Target: a volume per atom of 10.95 Å³ for AlGa2N3 (Cmc2_1), give or take 0.01 Å³. The setting to find is the strain along [001] under uniaxial stress. Calculations are done with PBEsol in VASP 6.6.1. The available settings are -4.5, -3, -1.5 and 0 %. There are no runs at any other setting.

At 0 %, the result is 11.06 Å³. Current value: too high. The physics says that stretching a crystal usually gives it more volume, so the next setting is -1.5 %, and it yields 10.96 Å³. That is close enough to 10.95 Å³, within the tolerance, so the search ends after two runs.